To find a crystal among 9 films that contain silicon whose work function equals 3.64 eV within 0.06 eV, we calculated the work function candidate by candidate using PBEsol in GPAW 26.7.0. The following table gives, for each candidate, the mean nearest-neighbour distance known from earlier calculations.

| candidate | crystal structure | film | mean nearest-neighbour distance (Å) |
|---|---|---|---|
| W3Si5Ge(010) | Fmm2 | 20.5 Å | 2.561 |
| LaMnSi(100) | P4/nmm | 8.0 Å | 2.481 |
| Sr2Ca2SiGe(100) | Pmn2_1 | 4.9 Å | 2.933 |
| TaWSi4(100) | C2/m | 8.0 Å | 2.560 |
| WMoSi4(010) | Cmmm | 11.7 Å | 2.551 |
| TaSi2C3(11-20) | P3m1 | 5.6 Å | 1.766 |
| PtIrSiGe(010) | Pmn2_1 | 11.0 Å | 2.443 |
| ZrBeSi(11-20) | P6_3/mmc | 9.3 Å | 2.354 |
| HfMoSi(100) | Pnma | 10.4 Å | 2.552 |

The choice of candidates was guided by earlier results for films that contain silicon, in which a larger mean nearest-neighbour distance mostly goes together with a smaller work function. We began with WMoSi4(010), for which the calculation yields 4.49 eV. As the value lies above the target, the search continued with Sr2Ca2SiGe(100), which has a larger mean nearest-neighbour distance of 2.933 Å and gives 2.11 eV. A straight line through the last two results puts the target at a mean nearest-neighbour distance of about 2.687 Å. Of the candidates left, W3Si5Ge(010) comes nearest, with 2.561 Å. It gives 4.42 eV. Taken together with the rule that guided the search, the results so far place the desired crystal at a mean nearest-neighbour distance between 2.561 Å and 2.933 Å. None of the candidates that remain untried falls within this interval, so the search ends here without a match. The closest value obtained was that of W3Si5Ge(010), at 4.42 eV.